At which pressure does the density of AlCuI3Br (Cm) reach 5.561 g/cm³, within 0.020 g/cm³? Calculations with PBE+D3(BJ) in VASP answer this. We can run the calculation at 0, 0.5, 1 and 1.5 GPa only.

First run: 0 GPa. Result: 5.218 g/cm³.

So far the value is too low. Since pressure raises the density, we move to 0.5 GPa. The result is 5.353 g/cm³.

Draw a straight line through the last two results. It meets the target near 1.27 GPa. So the next run is at 1.5 GPa, which gives 5.569 g/cm³.

This meets the target 5.561 g/cm³. No further runs are needed.